We determine the pressure at which the density of ScFe5 (P6/mmm) reaches 6.934 g/cm³ to within 0.010 g/cm³, using PBE calculations performed with VASP 6.6.1. Calculations could be carried out only at 0, 2, 4 and 6 GPa.

An initial calculation at 0 GPa yields 6.751 g/cm³. The current value is too low. As pressure raises the density, the appropriate next setting is 4 GPa, for which the calculation returned 6.935 g/cm³. This value lies within the tolerance, and the search therefore ends after two runs.